For Al2AsP (Cm), the share of Al replaced by In is to be found at which the volume per atom equals 27.81 Å³ within 0.30 Å³. To this end, a series of calculations is performed in GPAW with PBE. Runs were possible at 0, 16.7, 50, 83.3 and 100 % only, and the discussion below is confined to these settings.

As a starting point, the calculation at 83.3 % gives 26.70 Å³.

As the value falls short of the target and the direction of change is not yet known, a second run is carried out at 16.7 %. It gives 23.02 Å³.

Since the change went the wrong way, the setting is moved to the opposite side, to 100 %. The result there is 27.81 Å³.

With this result, the target of 27.81 Å³ is met within the tolerance, and the search concludes after three runs.